The aim is to find the biaxial strain in its plane at which PbSeO3 (single layer) has a band gap of 3.77 eV, to within 0.01 eV. The runs use PBEsol in Quantum ESPRESSO. Only the settings -0.75, 0, +0.75 and +1.5 % are available, so the search is limited to these values.

At 0 %, the first result is 3.74 eV.

That is too low. One run does not show which way to go, so a second run follows at -0.75 %. It gives 3.77 eV.

The value lies within the tolerance of the target, so no further runs are needed.